The aim is to establish the biaxial strain in the (001) plane for which the volume per atom of GaIn2As3 (I-4m2) lies within 0.1 Å³ of 28.3 Å³. To this end, runs at several settings were made with PET-OMat-S in UPET 0.3.1. It should be understood that results can be obtained solely at -1.2, 0, +1.2 and +2.4 %.

At 0 %, the starting point, the result is 27.7 Å³. The value obtained so far is too low. Since stretching a crystal usually gives it more volume, the next run is made at +1.2 %, which gives 28.0 Å³.

According to a straight line through the last two points, the target lies at about +2.4 %. Of the available settings, +2.4 % is nearest. It yields 28.3 Å³. It agrees with the target of 28.3 Å³ within the tolerance, which concludes the search.